## Among films that contain bismuth, one with the right band gap

Which of 10 films that contain bismuth has a band gap of 1.1 eV, within 0.1 eV? To find out, the band gap is calculated with r2SCAN in VASP 6.6.1, one candidate at a time. The following table lists the mean nearest-neighbour distance of the candidates, known from earlier calculations.

```
candidate,crystal structure,film,mean nearest-neighbour distance (Å)
La2BiN(100),P4/nmm,7.2 Å,2.586
CsNa2Bi(110),Heusler,5.7 Å,3.292
BiSI(010),Pnma,4.2 Å,2.730
BiS2(001),C2/m,13.2 Å,2.401
CuAuSnBi(11-20),P3m1,8.7 Å,2.666
NbVBi2O8(100),I-4m2,11.1 Å,1.870
NaBi(110),P4/mmm,4.8 Å,3.210
NbSi2BiO8(100),I-4m2,3.4 Å,1.706
Bi2SeO2(101),I4/mmm,3.7 Å,2.275
CaBi2(001),Cmcm,4.5 Å,3.077
```

Among films that contain bismuth, a larger mean nearest-neighbour distance has mostly gone with a smaller band gap in earlier results, and the search uses this to pick candidates.

1. Calculated first, CuAuSnBi(11-20) yields a band gap of 0.0 eV.
2. Since the result is too low, the search turns to Bi2SeO2(101), whose mean nearest-neighbour distance is smaller at 2.275 Å. Its result is 1.9 eV.
3. If the last two results are joined by a straight line, the target falls at a mean nearest-neighbour distance of roughly 2.440 Å. Of the remaining crystals, BiS2(001) (2.401 Å) is nearest, and it yields 1.5 eV.
4. A linear estimate from the last two results points to a mean nearest-neighbour distance near 2.527 Å. The closest remaining candidate is La2BiN(100), with 2.586 Å, and its result is 0.0 eV.

Across four runs, the results and the guiding rule narrowed the likely mean nearest-neighbour distance of the wanted crystal to between 2.401 Å and 2.586 Å. Yet the list of untried candidates holds none in that range. The search therefore closes with BiS2(001) as the closest result, at 1.5 eV.